# Target minimum optical phonon frequency of SiGeSn2O8 (Cmmm) and the corresponding biaxial strain in the (010) plane

Calculations with PBEsol in VASP were used to find the biaxial strain in the (010) plane at which SiGeSn2O8 (Cmmm) attains a minimum optical phonon frequency of 106.80 cm⁻¹, within 1.00 cm⁻¹. Calculations can be performed only at the following settings: -1.5, -1, -0.5 and 0 %.

At 0 %, the first calculation yielded 120.48 cm⁻¹.

Since the first run, at the outermost setting, gave too high a value, only one direction was left open. Accordingly, -0.5 % was examined next, and 117.24 cm⁻¹ was obtained.

The change was in the correct direction but insufficient. A run at -1 %, further along, gave 106.45 cm⁻¹.

The target of 106.80 cm⁻¹ was thus met within the tolerance, and no further runs were made.